# GaInTe2 (I4/mcm): mean nearest-neighbour distance controlled by strain along [001] under uniaxial stress

For GaInTe2 (I4/mcm), the strain along [001] under uniaxial stress is sought at which the mean nearest-neighbour distance comes to 2.8452 Å (within 0.0010 Å). The runs use PBEsol in GPAW. The accessible settings are limited to 0, +0.8, +1.6 and +2.4 %.

Starting at 0 %, the result is 2.8272 Å.

So far the value is too low, and stretching a crystal usually moves its atoms apart. Hence the next run uses +1.6 %. Result: 2.8450 Å. The result is close enough to 2.8452 Å, and the search is complete after two runs.